The formation energy across crystals that contain calcium: looking for a given value

Among 12 crystals that contain calcium, one with a formation energy of -1.74 eV/atom is wanted. Results within 0.10 eV/atom count as a match. The formation energy comes from PBEsol calculations in VASP, done for one candidate after another. Earlier calculations provide the volume per atom of all candidates. These values are listed below.

```
candidate            volume per atom (Å³)
CaCdSn2P4 (I-4)                     26.80
BaCaZrNbO6 (Cm)                     13.70
Ca2RuO4 (Cmce)                      12.19
BaCa2AsP (P4mm)                     35.31
Ca6As2I3Br3 (P-4m2)                 31.01
CaHgF4 (P4/nmm)                     13.81
Sr3CaTe4 (Pm-3m)                    35.03
BaCaMn2Bi4 (P4mm)                   28.41
CaMoSnO6 (P312)                     13.28
Ba2Ca2BiSbS (I4mm)                  34.66
CaHfO2F2 (R3m)                      12.00
BaCaF4 (R-3m)                       16.46
```

We use a trend to guide the search. For crystals that contain calcium, earlier results link a larger volume per atom to a higher formation energy in most cases.

The first candidate is Ba2Ca2BiSbS. Its formation energy comes out as -1.38 eV/atom. This is too high. The next choice is Ca6As2I3Br3, which has a smaller volume per atom of 31.01 Å³. Its result is -1.73 eV/atom. The target of -1.74 eV/atom is met within the tolerance. The search over crystals took two runs.